**Biaxial strain in the (001) plane and the band gap of GaAlAs2 (P-4m2)**

This search looked for the biaxial strain in the (001) plane that brought the band gap of GaAlAs2 (P-4m2) to 1.71 eV, within 0.02 eV, using r2SCAN+D3(BJ) calculations in GPAW 26.7.0. Runs were possible only at -4.5, -3, -1.5 and 0 %.

The starting point was −3 %, where the value came out as 1.47 eV. The value was below the target. With only one run the direction was unknown, so a second run followed at −4.5 %, giving 1.31 eV. The step had been in the wrong direction. A run at 0 %, on the opposite side, gave 1.70 eV. This met the target within the tolerance. In all, three runs were made.